Screening crystals of space group Imm2 for a chosen value of formation energy

Which of the 9 crystals of space group Imm2 has a formation energy of −0.9151 eV/atom, within 0.0500 eV/atom? We calculate the formation energy of one candidate after another with r2SCAN in VASP.

The following table gives the mean nearest-neighbour distance of every candidate, as found in earlier calculations.

| candidate | mean nearest-neighbour distance (Å) |
|---|---|
| TaNbAs2 | 2.62 |
| Ga2InSb3 | 2.68 |
| TaNbP2 | 2.53 |
| Mg2Cu3O5 | 1.93 |
| SiGe2 | 2.41 |
| TaCrN2 | 2.12 |
| GaIn4As5 | 2.57 |
| Zr8Te3SeN8 | 2.34 |
| TaNbSb2 | 2.79 |

Among crystals of space group Imm2, a larger mean nearest-neighbour distance has mostly gone together with a higher formation energy in earlier results. This trend, which we apply only within crystals of space group Imm2, guides our choice.

Beginning with SiGe2, we find a formation energy of 0.0110 eV/atom.

That is too high, so the next candidate should have a smaller mean nearest-neighbour distance: Mg2Cu3O5, with 1.93 Å, which gives −1.4566 eV/atom.

A straight line through the last two results puts the target at a mean nearest-neighbour distance of about 2.11 Å. Of the candidates left, TaCrN2 comes nearest with 2.12 Å, and it gives −0.8803 eV/atom.

This crystal satisfies the target of −0.9151 eV/atom, which ends the search.